Search over biaxial strain in its plane for a prescribed electron affinity of GaIn3Se3S (single layer)

Using GPAW with HSE06@PBE, we determined which biaxial strain in its plane brings the electron affinity of GaIn3Se3S (single layer) to 4.105 eV, allowing a deviation of 0.020 eV. The atomic positions and cell parameters used were those obtained from a previous PBEsol relaxation. Runs are available at -1.5, -0.75, 0, +0.75 and +1.5 % and at no other settings.

The first run, at 0 %, gives 4.009 eV. The value is too low. A further run at -0.75 % was needed to determine the direction of the trend, and gives 3.910 eV.

A linear estimate based on the last two points places the target near +0.73 %. We therefore ran at +0.75 %, the closest setting available, and obtained 4.108 eV. With the target of 4.105 eV now matched within the tolerance, the search ends after three runs.

All runs described above are summarised below, in the order in which they were performed.

<table>
<tr><th>strain (%)</th><th>electron affinity (eV)</th></tr>
<tr><td>0</td><td>4.009</td></tr>
<tr><td>-0.75</td><td>3.910</td></tr>
<tr><td>0.75</td><td>4.108</td></tr>
</table>